Locating a crystal with a specified minimum direct gap among crystals that contain cadmium

The aim is to find, among 12 crystals that contain cadmium, one with a minimum direct gap of 1.68 eV within 0.10 eV. Candidates are calculated one by one using r2SCAN in GPAW 26.7.0. All structures were first relaxed with PBEsol and then used unchanged in the calculations.

The table below gives the known mean atomic mass of every candidate.

| candidate | mean atomic mass (u) |
|---|---|
| CaCdC2O6 (R-3) | 27 |
| MgCd2Te2Se (P3m1) | 97 |
| CdAl2O4 (spinel) | 33 |
| CdPbS2 (R-3m) | 96 |
| MgSc2Ga2CdO8 (Pm) | 35 |
| CdCS3 (R-3c) | 44 |
| ZnCd3Se2S2 (P3m1) | 78 |
| Cd5HgTe3Se3 (Cm) | 115 |
| Mg4CdHgAs4 (Pm) | 71 |
| ZnCd2Te3 (I-4m2) | 112 |
| CdGePbS4 (I-4) | 74 |
| MgCd3Se2S2 (P3m1) | 73 |

The choice of candidate is guided by earlier results for crystals that contain cadmium: in these, the mean atomic mass and minimum direct gap mostly move in opposite directions, so a higher mean atomic mass points to a smaller minimum direct gap. The calculation for CdAl2O4, the first candidate, yields a minimum direct gap of 3.36 eV. The result lies above the target. We therefore move to a higher mean atomic mass and try MgCd3Se2S2 (73 u), which gives 1.53 eV. Drawing a straight line through the two most recent results points to a mean atomic mass near 70 u. We therefore try Mg4CdHgAs4 (71 u) and obtain 0.59 eV. Unexpectedly, Mg4CdHgAs4 moves the result away from the target, indicating that more than the mean atomic mass is at work. Further candidates are therefore calculated. Since the value is too low, CdCS3 is tried next because of its lower mean atomic mass of 44 u. Its result is 1.67 eV. This is the crystal the search was looking for, so it ends here.